This memo sets out a search for the strain along [001] under uniaxial stress giving WMoAs2P2 (Cm) a volume per atom of 16.154 Å³ within 0.020 Å³, using PET-MAD-S 1.6 calculations in UPET. Runs are limited to -1, 0, +1 and +2 %, and no intermediate settings are available.

The initial run was made at 0 % and gave 16.049 Å³.

The result stands too low, and stretching a crystal usually gives it more volume. On that basis +1 % is chosen next and gives 16.125 Å³.

Still short of the target, though moving towards it. At +2 %, further on, the result is 16.202 Å³.

No setting meets the tolerance. The target of 16.154 Å³ lies between the results for +1 % and +2 %, which are neighbouring settings, but neither is close enough. The nearer is +1 %, at 16.125 Å³. A straight line between the two results reaches the target at about +1.4 %.